## Matching a target effective hole mass within crystals of four elements

Which of 10 crystals of four elements reaches an effective hole mass of 1.781 mₑ? A deviation of up to 0.030 mₑ is accepted. The candidates are calculated one after the other, using r2SCAN in VASP. The minimum direct gap of each candidate is known from earlier calculations. The values are listed below.

| candidate | structure | minimum direct gap (eV) |
|---|---|---|
| Al2InSbAs2 | Imm2 | 0.89 |
| Al2GaIn2Sb5 | Cm | 0.75 |
| BeAl2P2S | P-6m2 | 1.35 |
| Ag2SnPbO4 | P-6m2 | 0.73 |
| AlIn5As2P4 | P3m1 | 0.91 |
| CaAu2SiS4 | I222 | 2.38 |
| Sc3Al2InN6 | C2 | 2.17 |
| ZrHf2SnSe8 | I-42m | 1.07 |
| NaAgH2S2 | Pm | 2.09 |
| LaYAl2O6 | P-3m1 | 4.40 |

The choice of candidates relies on earlier results for crystals of four elements. There, the effective hole mass mostly rises with the minimum direct gap. Those with a larger minimum direct gap mostly have a larger effective hole mass.

1. CaAu2SiS4 is calculated first. It gives 0.533 mₑ.
2. The last result is too low. A crystal with a larger minimum direct gap is next. This is LaYAl2O6, with a minimum direct gap of 4.40 eV. It gives 1.775 mₑ.

The tolerance is met. This crystal is the result of the search.